At which pressure does the lattice parameter b of Li2HfPbSe4 (Pmm2) reach 5.3867 Å, within 0.0006 Å? Calculations with PBEsol in VASP answer this question. For this search, the permitted settings are 0, 1, 2 and 3 GPa and no others.

At 2 GPa, the first run gives 5.3942 Å. It is known that pressure usually shortens the lattice parameters. As the current value is too high, the next setting is 3 GPa, and it gives 5.3870 Å. The target of 5.3867 Å is met within the tolerance, and no further runs are needed.